The volume per atom of MoN (P6_3/mmc) and the biaxial strain in the (11-20) plane needed to hit the target

To see where the volume per atom of MoN (P6_3/mmc) comes to 10.157 Å³ within 0.004 Å³, I varied the biaxial strain in the (11-20) plane and calculated each case with CHGNet 0.3.0 in the chgnet package. Any run I do has to be at one of -1.5, -1, -0.5 and 0 %, as no other settings are possible.

I started at -0.5 % and got 10.198 Å³.

The last result was too high, and since stretching a crystal usually gives it more volume, -1 % was the sensible next setting. That run gave 10.176 Å³.

A linear estimate from the two latest runs gives about -1.43 %. The nearest available setting is -1.5 %, and there the result was 10.158 Å³.

Close enough to the target, so I stopped here.